Which biaxial strain in the (010) plane yields the wanted volume per atom in NbMo3N4 (C2/m)

The goal is the biaxial strain in the (010) plane at which NbMo3N4 (C2/m) has a volume per atom of 10.148 Å³, to within 0.010 Å³. Each run uses PBE in the unnamed plane-wave code. Runs are possible only at -1, -0.5, 0, +0.5 and +1 %.

The first run, at 0 %, gives 10.268 Å³.

Current value: too high. Because stretching a crystal usually gives it more volume, we move to -0.5 %. Result: 10.207 Å³.

A straight line through the last two runs reaches the target near -0.98 %. The nearest available setting is -1 %, which gives 10.147 Å³.

Close enough to the target of 10.148 Å³. The search ends after three runs.